## Picking from crystals of space group Cm by minimum direct gap

Target minimum direct gap: 1.144 eV, within 0.080 eV. Candidates: 11 crystals of space group Cm. Calculated one by one, rSCAN, VASP 6.6.1. Crystal structures: relaxed with r2SCAN first. The values here were calculated on those.

Table of candidates with their known mean atomic mass:

```
candidate   mean atomic mass (u)
AlGaIn4As6                  83.8
AlB3P2N2                    18.7
ScGe2SbTe5                 105.6
YSc4InN6                    39.0
Ta2Nb4Se15                  91.3
YSc4GaN6                    35.2
YSc4AlN6                    31.6
ZrTi2GeO8                   32.3
MgZnGe2O6                   33.1
Y3Sc2AlN6                   39.0
MgZnSi2O6                   24.2
```

For crystals of space group Cm, a higher mean atomic mass mostly goes with a smaller minimum direct gap. That is from earlier results. We use it to pick the next candidate.

Began with YSc4GaN6, which gives 0.904 eV. Under target, so lower mean atomic mass next. Candidate MgZnSi2O6, mean atomic mass 24.2 u. Result: 2.437 eV. Linear estimate: mean atomic mass near 33.5 u. Nearest remaining candidate is MgZnGe2O6, at 33.1 u. Got 1.065 eV. This crystal is the one we wanted. Search done after three runs.